Adjustment of biaxial strain in the (001) plane to obtain a given minimum direct gap in Al2Ga2As3P (P-4m2)

The search described here concerns the biaxial strain in the (001) plane at which the minimum direct gap of Al2Ga2As3P (P-4m2) attains 1.027 eV, allowing a deviation of 0.010 eV. It relies on calculations with LDA, run in CP2K 2026.2. Prior to these calculations, the structures were relaxed with r2SCAN. Results can be obtained at -1, -0.5, 0, +0.5 and +1 %, and at no other settings.

An initial calculation at 0 % yields 1.069 eV. The value exceeds the target, but one run gives no indication of the direction to take. A second run at +0.5 % gives 1.048 eV. The last two runs, joined by a straight line, indicate the target at roughly +1.00 %. The closest setting that can be used is +1 %, where the result is 0.994 eV. The settings +0.5 % and +1 % are adjacent among those available, and the target of 1.027 eV lies between their results, yet neither result falls within the tolerance. The closer of the two is +0.5 %, with 1.048 eV. Linear interpolation between the two results places the target at about +0.69 %.